At what biaxial strain in its plane does the ionisation energy of ZrS2 (single layer) come to 6.400 eV, within 0.009 eV? Calculations with PBE in Quantum ESPRESSO answer this. The runs are restricted to -1, 0, +1 and +2 %.

Run one, at 0 %, gives 6.469 eV. This is too high, and the direction is not yet known, so a second run is made at +2 %, giving 6.585 eV.

A straight line through the last two runs reaches the target at about -1.2 %, and the nearest available setting, -1 %, gives 6.401 eV. The result matches the target of 6.400 eV within the tolerance, so the search ends after three runs.